### Searching films that contain oxygen for a given electron affinity

The search covers 9 films that contain oxygen. Goal: an electron affinity of 3.130 eV, within 0.100 eV. Each candidate is run separately with PBEsol in GPAW. Geometries were taken from PBE relaxations done before these calculations.

For each candidate, earlier calculations have already given the band gap:

```
candidate         crystal structure                    film  band gap (eV)
GaInO3(0001)                    R-3                  19.1 Å           1.50
ScGaO3(100)                    C2/m                   6.3 Å           3.52
Zr3Ti3Se4O8(001)                  –  8 Å, Se at the surface           0.99
WPbO4(001)                   I4_1/a                   9.2 Å           3.12
ZrTiO4(001)                       –   8 Å, O at the surface           2.45
MgBeO2(11-20)                  P3m1                   9.1 Å           3.51
Ba2SnO4(001)                 I4/mmm                  13.4 Å           2.31
Si2Ge3O10(001)                    –  7 Å, Si at the surface           0.36
MgO(110)                  rock salt                  12.0 Å           2.10
```

Among films that contain oxygen, those with a larger band gap mostly have a smaller electron affinity, according to earlier results. The choice follows that.

To begin, Si2Ge3O10(001) was calculated. It gives 7.074 eV. The last result is above the target, so the search moves to a larger band gap. WPbO4(001), with 3.12 eV, gives 4.149 eV. Above target, so ScGaO3(100) is chosen for its larger band gap of 3.52 eV. It yields 3.168 eV. That matches 3.130 eV within the tolerance, so this is the crystal.